Among 10 crystals of three elements, we looked for one with a Fermi velocity of 3.71 ×10⁵ m/s, within 0.10 ×10⁵ m/s. The Fermi velocity was calculated with r2SCAN in the unnamed plane-wave code, candidate by candidate. Before these calculations, the structures were relaxed with PBE+D3(BJ).

The table below lists the known mean atomic mass of each candidate.

<table>
<tr><th>candidate</th><th>mean atomic mass (u)</th></tr>
<tr><td>ZnSiN2 (P-6m2)</td><td>30.4</td></tr>
<tr><td>InAuS2 (P3m1)</td><td>94.0</td></tr>
<tr><td>ZnGeN2 (P-6m2)</td><td>41.5</td></tr>
<tr><td>ZnSnN2 (P-6m2)</td><td>53.0</td></tr>
<tr><td>CuBiO2 (P4mm)</td><td>76.1</td></tr>
<tr><td>TaAsBr (R3m)</td><td>111.9</td></tr>
<tr><td>CuScO2 (P4/mmm)</td><td>35.1</td></tr>
<tr><td>TaAsCl (R3m)</td><td>97.1</td></tr>
<tr><td>Cu2TeS (P4mm)</td><td>71.7</td></tr>
<tr><td>InCuO2 (P4mm)</td><td>52.6</td></tr>
</table>

The choice followed earlier results for crystals of three elements. In these, the Fermi velocity was mostly lower where the mean atomic mass was higher. The first candidate was Cu2TeS. Its Fermi velocity came out as 4.59 ×10⁵ m/s. The result was above the target. We chose InAuS2, whose mean atomic mass was higher at 94.0 u. It gave 3.74 ×10⁵ m/s. This was the one. It met the target of 3.71 ×10⁵ m/s, and the search ended after two runs.